The aim was to identify which of 10 crystals that contain mercury had a maximum zone-centre phonon frequency without LO shift of 140 cm⁻¹ within 7 cm⁻¹. Candidates were calculated one after the other with vdW-DF-C09 in SIESTA 5.4.2.

The following table lists the candidates together with their mean nearest-neighbour distance, taken from earlier calculations.

<table>
<tr><th>candidate</th><th>mean nearest-neighbour distance (Å)</th></tr>
<tr><td>Cs2HgS (Heusler)</td><td>3.5364</td></tr>
<tr><td>HgSnS2 (P4/mmm)</td><td>2.7994</td></tr>
<tr><td>SrHgBr3 (R3c)</td><td>2.9826</td></tr>
<tr><td>HgCl2 (R-3m)</td><td>2.6860</td></tr>
<tr><td>HgS (P6_3mc)</td><td>2.5591</td></tr>
<tr><td>Cs2HgSe (Heusler)</td><td>3.6033</td></tr>
<tr><td>GaHgSe2 (R-3m)</td><td>2.7600</td></tr>
<tr><td>MgHgO2 (R-3m)</td><td>2.0261</td></tr>
<tr><td>CdHgTeS (P3m1)</td><td>2.6122</td></tr>
<tr><td>SrHgCl3 (R3c)</td><td>2.8511</td></tr>
</table>

For crystals that contain mercury, earlier results indicated that the maximum zone-centre phonon frequency without LO shift was mostly lower when the mean nearest-neighbour distance was larger. The choice of candidates followed this trend.

1. First, 200 cm⁻¹ was obtained for SrHgCl3.
2. To lower the result, we selected SrHgBr3, whose mean nearest-neighbour distance of 2.9826 Å was larger, and obtained 140 cm⁻¹.

The search among crystals ended here, as this candidate matched the target within the tolerance.